We have 14 films with (100) faces and want one whose work function is 4.71 eV, give or take 0.08 eV. The work function is calculated with PBEsol in GPAW, one candidate at a time. The table below collects the mean nearest-neighbour distance of each candidate, taken from earlier calculations.

```
candidate      crystal structure    film  mean nearest-neighbour distance (Å)
WAs2(100)                   C2/m  11.9 Å                                2.552
In(100)                   I4/mmm  11.5 Å                                3.195
Al2CuAu(100)              P2_1/m  18.6 Å                                2.506
Hf2TaC3(100)                C2/m   6.8 Å                                2.200
In4CuAu(100)                I422   6.8 Å                                2.722
VO2(100)                  rutile  11.3 Å                                1.846
BaMg2Ge2(100)             I4/mmm   4.6 Å                                2.731
LaPd2Ge2(100)             I4/mmm   4.3 Å                                2.550
FeS2(100)                   Pnnm   8.8 Å                                2.139
RuO2(100)                 rutile   6.7 Å                                1.901
YCuAs2(100)               P4/nmm   5.8 Å                                2.589
Ga5W2(100)                P4/mbm   4.5 Å                                2.515
CuSbS2(100)               Pmn2_1   7.7 Å                                2.368
SrRu2As2(100)             I4/mmm   6.3 Å                                2.560
```

Among films with (100) faces, a larger mean nearest-neighbour distance has mostly gone with a smaller work function in earlier results, so that is our guide here.

Starting with LaPd2Ge2(100), we get a work function of 4.06 eV. Since we fell short, the next candidate is Hf2TaC3(100), whose mean nearest-neighbour distance is smaller at 2.200 Å. It comes out at 3.72 eV. For Hf2TaC3(100) the result moved away from the target, which shows that the mean nearest-neighbour distance alone does not settle it. The search continues. To bring the value up to the target, we chose a crystal with a smaller mean nearest-neighbour distance, namely VO2(100) at 1.846 Å. The result is 5.79 eV. From the last two points, a straight line suggests a mean nearest-neighbour distance of about 2.031 Å. We picked FeS2(100), the closest remaining candidate at 2.139 Å, and got 4.76 eV. This crystal meets the target of 4.71 eV, which completes the search.